**Matching a target density within crystals of space group Cm that contain nitrogen**

To find a crystal among 15 crystals of space group Cm that contain nitrogen with a density of 5.63 g/cm³ to within 0.09 g/cm³, sequential PET-OMAD-S calculations were carried out in UPET. For all candidates, the mean atomic mass was available beforehand and is listed below.

| candidate | mean atomic mass (u) |
|---|---|
| AlGa2InAs2N2 | 57 |
| MgAl4GeN6 | 24 |
| YScIn4N6 | 56 |
| YGa2N3 | 45 |
| Ga6As4PN | 64 |
| Al4Ga3InN8 | 34 |
| Ga2B4P3N3 | 26 |
| Al7BN8 | 19 |
| YAl4InN6 | 33 |
| AlSbN2 | 44 |
| GaAl3N4 | 26 |
| YSc3InN5 | 41 |
| InB2AsN2 | 40 |
| Al3Ga3PN5 | 33 |
| Al2GaInN4 | 37 |

Among crystals of space group Cm that contain nitrogen, a higher mean atomic mass had mostly gone with a higher density in earlier results, and this was used to select the next candidate.

1. The calculation for Al7BN8, the first candidate, yielded 3.27 g/cm³.
2. To raise the result, we selected YScIn4N6, whose mean atomic mass of 56 u was higher, and obtained 5.99 g/cm³.
3. This result was too high, so a crystal with a lower mean atomic mass was taken next: YGa2N3, with 45 u, gave 5.58 g/cm³.

This value fell within the tolerance, so the crystal was accepted and the search was concluded.